Tuning the mean nearest-neighbour distance of Fe2Ni9Pt (P4/mmm) by biaxial strain in the (001) plane

The biaxial strain in the (001) plane that brings the mean nearest-neighbour distance of Fe2Ni9Pt (P4/mmm) to 2.4700 Å ± 0.0009 Å is sought, using EAM in LAMMPS. Runs are possible only at 0, +1, +2 and +3 %.

Starting at 0 % gives 2.4886 Å. The first run already used a setting at the end of the range, and its value came out too high. That leaves only the settings on one side of it, so the next run uses +1 %. It gives 2.4850 Å. The last step went the right way but not far enough. The next run, at +3 %, gives 2.4706 Å. That meets the target within the tolerance. The search stops here after three runs.